Search among crystals that contain titanium for a given minimum direct gap

Task: among 9 crystals that contain titanium, find one with a minimum direct gap of 0.75 eV ± 0.10 eV. Candidates are calculated one by one with LDA+U in VASP.

The mean nearest-neighbour distance of each candidate, taken from earlier calculations, is listed below.

| candidate | structure | mean nearest-neighbour distance (Å) |
|---|---|---|
| TiO2 | P3_121 | 1.823 |
| TiO2 | fluorite | 2.076 |
| PbTiO3 | cubic perovskite | 2.116 |
| Sc2Ti2O7 | C2/m | 1.881 |
| SrTiO3 | cubic perovskite | 2.102 |
| BaTi2PbO6 | P4/mmm | 2.129 |
| Sc2Ti2Se7 | C2/m | 2.465 |
| Sc2Ti2S7 | C2/m | 2.340 |
| Ba2HfTiO6 | P4/mmm | 2.170 |

Previous results show that, for crystals that contain titanium, the mean nearest-neighbour distances and minimum direct gaps mostly move in opposite directions: a larger mean nearest-neighbour distance goes with a smaller minimum direct gap. The choice was made accordingly.

First run, SrTiO3: minimum direct gap 2.55 eV. This is too high, so a crystal with a larger mean nearest-neighbour distance is taken next: Sc2Ti2S7, with 2.340 Å. It gives 0.75 eV. This result meets the target of 0.75 eV, so the crystal sought has been found, after two runs.